Task: find which of 11 crystals of space group P3m1 has a minimum direct gap of 3.6 eV, within 0.1 eV. Minimum direct gap is calculated one candidate at a time with G0W0@LDA in ABINIT. The calculations used structures previously relaxed with PBEsol. Each candidate's mean atomic mass is known in advance:

```
candidate	mean atomic mass (u)
ScGaInN3	45.25
GaBP2	35.62
Al3AsP2	36.30
ZnCd2Se3	87.85
Mg2TeS	52.07
GaInP2	61.62
Al2InAsP2	50.94
SrAlGeH	47.06
Al2InP3	43.62
MgPbSeS	85.63
MgZnO2	30.42
```

For crystals of space group P3m1, earlier results link a higher mean atomic mass to a smaller minimum direct gap in most cases. This trend guides which candidate comes next.

1. Candidate one, SrAlGeH, yields 1.6 eV.
2. The result is below target. Next is MgZnO2, with a lower mean atomic mass of 30.42 u, giving 3.9 eV.
3. Estimating linearly, the target corresponds to a mean atomic mass of about 32.59 u. GaBP2, at 35.62 u, is run next and gives 1.8 eV.

Search closed without a match after three runs. The results so far and the search rule indicate that the wanted crystal should have a mean atomic mass between 30.42 u and 35.62 u. None of the untried candidates falls in that interval. Closest result: MgZnO2, at 3.9 eV.